# Screening of crystals of three elements for a prescribed effective hole mass

Using CP2K 2026.2 and PBEsol, the effective hole mass is calculated for candidates from a set of 11 crystals of three elements, one at a time, until a value within 0.08 mₑ of 0.58 mₑ is found.

Earlier calculations give the following values of band gap for the candidates.

| candidate | band gap (eV) |
|---|---|
| Au2GeS3 (Fdd2) | 0.45 |
| TiSi2O6 (C2) | 4.33 |
| Si2N2O (Cmc2_1) | 5.60 |
| Mg3ZnSe4 (P-43m) | 1.84 |
| Sr2Nb2O7 (Cmc2_1) | 2.66 |
| Al6TeO12 (R-3) | 3.30 |
| NbNO5 (P4/nmm) | 1.67 |
| YAlN2 (C2) | 1.85 |
| ZnCd4Te5 (R3m) | 0.49 |
| Si5SnC6 (P3m1) | 0.79 |
| Si4SnC5 (R3m) | 0.63 |

Selection rule, valid for crystals of three elements: a larger band gap mostly indicates a larger effective hole mass, according to earlier results.

For Sr2Nb2O7, the first crystal calculated, the effective hole mass comes out as 1.93 mₑ.

Since the value exceeds the target, the search moves to a smaller band gap. ZnCd4Te5, at 0.49 eV, gives 0.12 mₑ.

A straight line through the last two results puts the target at a band gap of about 1.04 eV. Of the remaining candidates, Si5SnC6 (0.79 eV) comes nearest. It gives 0.60 mₑ.

This crystal meets the criterion, which concludes the search.